I am searching for the thickness of a hydrogen-capped film with (111) faces that brings the band gap of C (diamond) to 3.5 eV, within 0.1 eV. Each run is an r2SCAN calculation in VASP. Runs are possible at 4.1, 8.2, 12.3 and 16.4 Å and at no other setting.

Starting at 16.4 Å, I get 3.0 eV. My starting point was already at the end of the range, and the result there was too low. That leaves only one direction to go, so the next run was 8.2 Å, which gave 3.3 eV. Closer, but not there yet. Going further in the same direction, 4.1 Å gives 3.5 eV. That matches 3.5 eV within tolerance. Done.

The table below collects the runs from this entry in the order I ran them.

```
thickness (Å)  band gap (eV)
16.4                     3.0
8.2                      3.3
4.1                      3.5
```